# Finding the biaxial strain in the (0001) plane at which AuSn (NiAs type) reaches a target volume per atom

The question: at which biaxial strain in the (0001) plane does the volume per atom of AuSn (NiAs type) reach 21.230 Å³, within 0.050 Å³? We answer it with PBEsol+D3(BJ) calculations in GPAW. The available settings are -2, -1, 0, +1 and +2 %. No other values can be run.

First run: 0 %. Result: 21.750 Å³. The value so far is too high. Since stretching a crystal usually gives it more volume, the next setting is −2 %. It gives 21.256 Å³. That is close enough to 21.230 Å³. We stop here.